Goal: find which of 10 crystals that contain sulfur has a band gap of 2.0 eV, within 0.1 eV. Candidates are calculated one at a time with HSE06@PBE in GPAW. The structures used here had been relaxed with rVV10.

Known mean atomic masses of the candidates:

| candidate | structure | mean atomic mass (u) |
|---|---|---|
| W2TeS3 | P3m1 | 98.58 |
| Ge2SeS | Pmc2_1 | 64.07 |
| AgBP2S6 | C2 | 37.30 |
| Pb2SeS | P4mm | 131.36 |
| GeS | Pnma | 52.34 |
| GeSnS2 | Pmc2_1 | 63.86 |
| Pb2SeS | Amm2 | 131.36 |
| Ge2SeS | Pmn2_1 | 64.07 |
| Ge4Te3S | Pm | 88.17 |
| Sn4TeSeSO | Pm | 91.18 |

The choice is guided by earlier results for crystals that contain sulfur: there, a higher mean atomic mass mostly means a smaller band gap.

Starting with Pb2SeS (P4mm), we obtain a band gap of 0.7 eV. Below target. The next candidate, Ge2SeS (Pmc2_1), has a lower mean atomic mass of 64.07 u and gives 1.7 eV. The last two results, joined by a straight line, point to a mean atomic mass near 43.88 u. Among those left, AgBP2S6 at 37.30 u is closest, and it gives 2.1 eV. That matches the target of 2.0 eV, so this crystal is the one sought. The search ends after three runs.